Search over shear strain between [11-20] and [0001] for a target mean nearest-neighbour distance in KNaF2 (R-3m)

This search aimed to find the shear strain between [11-20] and [0001] that brings the mean nearest-neighbour distance of KNaF2 (R-3m) to 2.45 Å, within 0.01 Å. All runs used vdW-DF-cx in SIESTA. Only the settings 0, +2.25, +4.5 and +6.75 % were available for the runs.

At +6.75 %, the first calculation gave 2.41 Å.

After the first run at the end of the range gave too low a value, the only settings left were on one side of it. We ran +4.5 % next. The result was 2.43 Å.

A linear estimate from the last two runs gave about +2.2 %. At +2.25 %, the nearest available setting, the result was 2.45 Å.

This was within the tolerance, so the search ended after three runs.

The runs described above are collected in the following table, in the order they were made.

| strain (%) | mean nearest-neighbour distance (Å) |
|---|---|
| 6.75 | 2.41 |
| 4.5 | 2.43 |
| 2.25 | 2.45 |